The question is which isotropic strain brings the volume per atom of MoSi2 (I4/mmm) to 13.90 Å³, within 0.08 Å³. Each run uses LDA in the unnamed code. Available settings for runs: -3, -2.5, -2, -1.5, -1, -0.5, 0, +0.5, +1, +1.5, +2, +2.5 and +3 %, and none in between.

A first calculation at 0 % yields 13.06 Å³. The current value is too low. As a stretched lattice has more volume per atom, the search steps to +3 % and obtains 14.27 Å³. A linear estimate from the last two runs puts the target near +2.08 %. The closest setting, +2 %, yields 13.86 Å³. This is within tolerance of the target, 13.90 Å³, and the search ends after three runs.